For BaZn2O3 (Immm), the share of Zn replaced by In is sought that gives a lattice parameter c of 10.949 Å to within 0.030 Å. Each setting is evaluated with PBEsol in the unnamed code. Runs can be carried out at 0, 5.56, 10 and 25 %, and at no other settings.

For the first run, at 5.56 %, the value obtained is 10.551 Å.

With the result below the target and no direction yet known, a second run at 25 % is needed. It gives 10.952 Å.

That value is acceptable, and the search is complete.

By interpolation between the runs, the value of exactly 10.949 Å corresponds to about 24.85 %.